Among 12 crystals of three elements, the goal is a band gap of 4.2 eV, within 0.2 eV. Candidates are calculated individually with HSE03 using VASP. The atomic positions and cell shapes were taken from a prior PBEsol relaxation.

The mean atomic mass is already known for every candidate, as listed below.

```
candidate,structure,mean atomic mass (u)
BaBeS2,P3m1,53
Ga3InAs4,P-43m,78
InBO3,R-3c,35
In3SbAs2,P3m1,103
Cu2SnS3,Cm,57
Li6CdBr8,Fm-3m,53
KMnF3,cubic perovskite,30
InTlSe2,I4/mcm,119
ZrSi2N4,spinel,29
Pb2SeS,Imma,131
AgAuTe4,P2/c,136
TiGeO4,P6_3mc,31
```

Earlier results for crystals of three elements suggest that a higher mean atomic mass usually goes with a smaller band gap, and we use that to guide the choice.

I started with Pb2SeS, whose band gap comes out as 0.5 eV. Since the result is too low, I moved to a crystal with a lower mean atomic mass, namely Cu2SnS3 (57 u), which gives 0.0 eV. Cu2SnS3 does not follow the rule of thumb: its result is further from the target. So other factors besides the mean atomic mass play a role. Since the result is too low, I moved to a crystal with a lower mean atomic mass, namely ZrSi2N4 (29 u), which gives 4.1 eV. With this result the crystal counts as a match for 4.2 eV, and no further candidates need to be checked.